Identifying a crystal of specified band gap among crystals of space group R3m that contain phosphorus

The task is to identify which of 14 crystals of space group R3m that contain phosphorus has a band gap of 1.41 eV, within 0.08 eV. The band gap is calculated with HSE06 in VASP, one candidate at a time. All structures were first relaxed using r2SCAN, and the present calculations were performed on these relaxed structures.

Known values of the mean atomic mass are listed for each candidate in the table below.

| candidate | mean atomic mass (u) |
|---|---|
| CaZrPI | 72 |
| Ga7Sb2As4P | 76 |
| Al5As4P | 47 |
| GaSiP | 43 |
| AlGa3TlP5 | 60 |
| Ga2In3As3P2 | 77 |
| Ga5As4P | 68 |
| SrZrPI | 84 |
| TlSiP | 88 |
| InSiP | 58 |
| BaPH | 56 |
| AlSiP | 29 |
| Al2PN | 25 |
| Al3Ga2As3P2 | 51 |

Earlier results for crystals of space group R3m that contain phosphorus show that those with a higher mean atomic mass mostly have a smaller band gap. This guides the choice of candidates. The first candidate is InSiP, with a calculated band gap of 1.51 eV. As the result exceeds the target, the next candidate should have a higher mean atomic mass. AlGa3TlP5, at 60 u, is chosen and yields 1.43 eV. Accordingly, this is the crystal sought, and the search is concluded.